Aim: among 12 crystals that contain cadmium, find one with a formation energy of -1.50 eV/atom, within 0.05 eV/atom. Candidates are calculated one by one with PBE in VASP 6.6.1. The mean nearest-neighbour distance of every candidate is known from earlier calculations and listed below.

```
candidate,mean nearest-neighbour distance (Å)
Cd2WGeO6 (R3),2.0324
Cd5TeSe2S2 (I-4m2),2.6539
CaZn2Cd3O6 (P3m1),2.1164
Ca2Mg2CdCuS6 (P31m),2.4827
Y2CdS4 (I-42d),2.6307
CaCd2 (P6/mmm),3.0731
CdSn2O3 (Cm),2.1999
Cd2Hg2TeSeS2 (Pm),2.6406
Cd3Ni3Au2 (Pmmm),2.7524
Cd3PbSe4 (R3m),2.7214
Zn3Cd3TeS5 (P3m1),2.4364
CdFeCoSb2P6O24 (R3),1.6154
```

The choice is guided by earlier results for crystals that contain cadmium: a larger mean nearest-neighbour distance has mostly come with a higher formation energy.

1. Starting with Zn3Cd3TeS5, the calculated formation energy is -0.63 eV/atom.
2. The result is too high. Next comes CdFeCoSb2P6O24, whose mean nearest-neighbour distance is smaller (1.6154 Å). It gives -1.82 eV/atom.
3. Since the result falls short of the target, the next candidate is chosen with a larger mean nearest-neighbour distance. This is Cd2WGeO6, with a mean nearest-neighbour distance of 2.0324 Å, and its calculation yields -1.47 eV/atom.

This crystal fits the target, so the search stops here.